At which pressure does the volume per atom of AlBPN (P-6m2) come to 13.234 Å³, within 0.100 Å³? The question was answered with PBEsol+D3(BJ) calculations carried out in GPAW 26.7.0. Runs are available at 0, 1, 2 and 4 GPa and at no other settings, which means the setting in question can only be one of these.

The search begins at 0 GPa, where the result is 14.325 Å³. It is known that pressure lowers the volume per atom. With the current value too high, this pointed the search toward 1 GPa, and the run there gave 13.853 Å³. From a straight line through the last two runs, the target should be reached at about 2.3 GPa. The next run is therefore made at 2 GPa, the nearest setting available, and gives 13.485 Å³. The change went the right way but fell short, and a run further along, at 4 GPa, yields 12.924 Å³. Although 13.234 Å³ falls between the results of the adjacent settings 2 GPa and 4 GPa, neither lies within the tolerance, so the search ends without a match. The best available setting is 2 GPa, giving 13.485 Å³, and interpolating linearly between the two results gives about 2.9 GPa.